**Target volume per atom for TiMoSnC (Pmm2): search over pressure**

The aim is to find the pressure at which the volume per atom of TiMoSnC (Pmm2) reaches 17.488 Å³, within 0.040 Å³. This is determined by calculations with SevenNet-l3i5 in SevenNet. Calculations are available only at the following settings: 0, 1.5, 3 and 6 GPa.

A first calculation at 3 GPa gives 17.276 Å³. It is known that pressure lowers the volume per atom. As the value was too low, the search moved to 1.5 GPa, and the result was 17.504 Å³. The deviation from the target is within the tolerance. The search therefore ends. Between the runs, the interpolated setting for exactly 17.488 Å³ is about 1.61 GPa.